### Finding the pressure that gives GaInSb2 (P3m1) the wanted lattice parameter a

The question here is at which pressure the lattice parameter a of GaInSb2 (P3m1) reaches 4.509 Å, within 0.004 Å. Calculations with PBE in VASP 6.6.1 are used to answer it. Only the settings 0, 0.5, 1 and 2 GPa can be used for the calculations.

A first run at 0 GPa gives 4.531 Å.

With the result too high, the choice of the next setting follows from the fact that pressure usually shortens the lattice parameters. Running 0.5 GPa gives 4.512 Å.

This is within the tolerance, so the search ends here after two runs.